### Biaxial strain in the (001) plane and the mean nearest-neighbour distance of HfTiO4 (Pnc2)

At which biaxial strain in the (001) plane does the mean nearest-neighbour distance of HfTiO4 (Pnc2) reach 1.918 Å, within 0.002 Å? Calculations with PBE in GPAW 26.7.0 answer this question. Calculations can only be run at -2.4, -1.2, 0, +1.2 and +2.4 %.

With the first setting, +1.2 %, the value is 1.936 Å. So far the value is too high. Since stretching a crystal usually moves its atoms apart, the next setting lies on the side that corrects this, and -1.2 % gives 1.917 Å. This lies within the tolerance, and the search ends here.